# Finding the pressure that gives Ba2ZnMoO6 (Fm-3m) a chosen change in volume per atom

We want to find the pressure at which Ba2ZnMoO6 (Fm-3m) has a change in volume per atom of −9.70 %, give or take 0.30 %. To do so, we run calculations with PBE in VASP. The calculations can only be carried out at a fixed set of settings, namely 4, 8, 12 and 16 GPa.

A first calculation at 4 GPa yields −2.96 %. The first run already used a setting at one end of the available range, and its result came out too high. That leaves only settings on one side to try, so the next run uses 8 GPa. It gives −5.47 %. A linear estimate from the last two runs puts the target near 14.7 GPa. The nearest setting we can use is 16 GPa, and it yields −9.57 %. With this, the target of −9.70 % is met within the tolerance, and no further runs are needed.

For reference, all the runs mentioned so far are collected here in the order they were made.

\begin{tabular}{lr}
\hline
pressure (GPa) & change in volume (\%) \\
\hline
4 & -2.96 \\
8 & -5.47 \\
16 & -9.57 \\
\hline
\end{tabular}